The aim of this search is to find the biaxial strain in the (100) plane at which the mean nearest-neighbour distance of ZrHf2WC4 (C2/m) reaches 2.2247 Å, within 0.0006 Å. Each setting is checked by a calculation with PBEsol in GPAW. The available settings are -1.5, -1, -0.5 and 0 %, and runs at any other setting are not possible.

At 0 %, the starting point, the result is 2.2368 Å. The latest result is too high. The next setting is taken from the side indicated by the fact that stretching a crystal usually moves its atoms apart, so the search proceeds to −1 %, where the value is 2.2288 Å. From the last two points, a linear estimate places the target at roughly −1.51 %. The run at −1.5 %, the closest setting on offer, returns 2.2248 Å. This meets the target within the allowed tolerance, and the search ends with three runs in total.